Search for the pressure that gives AlB7N8 (Cm) a target band gap

At which pressure does AlB7N8 (Cm) have a band gap of 3.081 eV? A deviation of up to 0.010 eV is accepted. The search uses HSE06@PBE calculations run in GPAW 26.7.0. Before these calculations, all structures were relaxed with r2SCAN+D3(BJ). Runs are possible only at the following settings: 0, 1, 2 and 4 GPa.

The first setting is 0 GPa. It yields 3.324 eV. The first run used a setting at one end of the range. Its result was too high. Only settings on one side now remain. The next run uses 2 GPa. It gives 3.176 eV. A straight line through the last two runs reaches the target at about 3.3 GPa. The nearest available setting is 4 GPa. It gives 3.076 eV. This matches the target of 3.081 eV closely enough. The search ends.

Below, the runs are listed in the order in which they were carried out.

```
pressure (GPa),band gap (eV)
0,3.324
2,3.176
4,3.076
```